Finding the share of Al replaced by Ga that gives AlInO3 (R3c) the wanted band gap

Which share of Al replaced by Ga gives AlInO3 (R3c) a band gap of 1.84 eV, within 0.05 eV? Calculations with PBE in VASP 6.6.1 settle this. The workflow accepts only 0, 25, 50, 75 and 100 % as settings, so the answer has to come from this list.

The first run, at 100 %, gives 1.45 eV.

Our first run sits at an extreme setting, and its value comes out too low. Only settings on one side remain, so we try 50 % next, which gives 1.95 eV.

The target lies between the results at 50 % and 100 %, so we try 75 %, which lies between them. It gives 1.70 eV.

Between 50 % and 75 % there is no further setting to try, and neither result falls within the tolerance of the target. The best we have is 50 %, which gives 1.95 eV. Interpolating linearly, 1.84 eV would lie at about 61 %.